To identify which of 12 crystals that contain indium had a maximum zone-centre phonon frequency without LO shift of 571.9 cm⁻¹ within 20.0 cm⁻¹, the candidates were calculated individually with PBE in VASP 6.6.1. For each candidate, the bulk modulus obtained in earlier calculations is listed in the table that follows.

```
candidate   structure  bulk modulus (GPa)
In4As3P         P-43m                  51
AlInAs2         P-4m2                  57
In2CdO4        spinel                 126
In4AsN3         P-43m                  92
GaIn3As2P2      P-4m2                  52
InAuPdPt         Pmm2                 151
Al2InCuO4       P-6m2                 154
Zn2In2O5     P6_3/mmc                 133
Ga2InSb3       P6_3mc                  41
AlIn2As2P       I-4m2                  58
AlInO3            R3c                 167
GaIn3As3N          Pm                  61
```

The choice of candidates was guided by earlier results for crystals that contain indium, in which the maximum zone-centre phonon frequency without LO shift was mostly higher where the bulk modulus was higher.

The first calculation, for AlIn2As2P, yielded 345.4 cm⁻¹. As the value fell short of the target, the next candidate was In2CdO4, whose bulk modulus was higher at 126 GPa. The result was 562.7 cm⁻¹. With this result the search was complete, as the crystal met the target.